Using GLLB-SC in GPAW, we look for the pressure that brings the effective hole mass of Ca2SiO4 (I4/mmm) to 1.249 mₑ, with a tolerance of 0.005 mₑ. The crystal structures had been relaxed beforehand with HSE06. The available settings are limited to 0, 4, 8 and 16 GPa.

The first calculation is done at 0 GPa. It comes out at 1.378 mₑ. The value from the first run, made at one end of the range of settings, is too high. The remaining candidates all lie on one side of it. Taking 4 GPa next, we get 1.283 mₑ. That moved toward the target without reaching it. The next run is further on, at 8 GPa, and gives 1.258 mₑ. Still short of the target, though closer. Going further, to 16 GPa, we obtain 1.246 mₑ. This is close enough to the target, and no further runs are needed.

To close this part, the table below shows each of the runs in turn, in the order they were made.

```
pressure (GPa),hole mass (mₑ)
0,1.378
4,1.283
8,1.258
16,1.246
```